**Search over biaxial strain in the (001) plane for a prescribed minimum direct gap in Al3GaO6 (Cm)**

Target: a minimum direct gap of 3.793 eV (tolerance 0.020 eV) for Al3GaO6 (Cm), adjusted through the biaxial strain in the (001) plane. Method: PBEsol, VASP. Calculations are available only at -1.5, -0.75, 0, +0.75 and +1.5 %.

At −1.5 %, the first calculation yields 4.272 eV. A value that is too high at the very end of the range leaves only the settings on one side to be tried, and the search accordingly moved to 0 %, where the result was 4.061 eV. Drawing a straight line through the last two points places the target at about +1.91 %. The run at +1.5 %, the nearest available setting, gives 3.785 eV. The result agrees with the target of 3.793 eV within the tolerance, so no further runs were made.

The runs are collected below in the order in which they were made.

```
strain (%),minimum direct gap (eV)
-1.5,4.272
0,4.061
1.5,3.785
```